**Screening films that contain selenium for a target ionisation energy**

Which of 16 films that contain selenium has an ionisation energy of 6.1 eV, within 0.1 eV? The ionisation energy is calculated with PBE in CP2K, one candidate at a time.

We begin from earlier calculations, which give the following band gap for the candidates.

```
candidate,crystal structure,film,band gap (eV)
Pb3TeSe2(100),Immm,12.8 Å,0.97
AlAgTeSe(010),Cc,8.8 Å,1.61
Cd3Se2S(110),Cmc2_1,12.7 Å,1.37
Ge2SnTe2Se(11-20),P3m1,6.3 Å,0.62
Sc2SeC(11-20),R3m,7.6 Å,0.98
GaCuSe2(110),I-42d,3.9 Å,1.83
CdHgSeS(11-20),R3m,8.6 Å,1.12
Cs3Na6B3Se2O7(100),–,"9 Å, Se at the surface",1.62
SnPb4Se5(11-20),R-3m,8.7 Å,0.93
ZnSe(110),zinc blende,8.1 Å,1.84
ZnCdTeSe(11-20),R3m,8.6 Å,1.51
Zn2SeS(11-20),R3m,4.0 Å,2.65
GeSnTeSe(11-20),R3m,4.2 Å,1.00
BiSeCl(001),Pnma,15.6 Å,1.63
ZnCd3Te2Se2(11-20),P3m1,6.7 Å,1.84
Sc2GeTe3Se(010),Imm2,8.8 Å,0.50
```

In films that contain selenium, as earlier results show, the ionisation energy is mostly higher where the band gap is larger. This points to which candidate to take.

The first candidate is ZnSe(110), with an ionisation energy of 5.8 eV. To bring the value up, we pick a crystal whose band gap is larger: Zn2SeS(11-20), at 2.65 eV. The result is 6.0 eV. Since this result lies within the tolerance, this crystal is the one sought.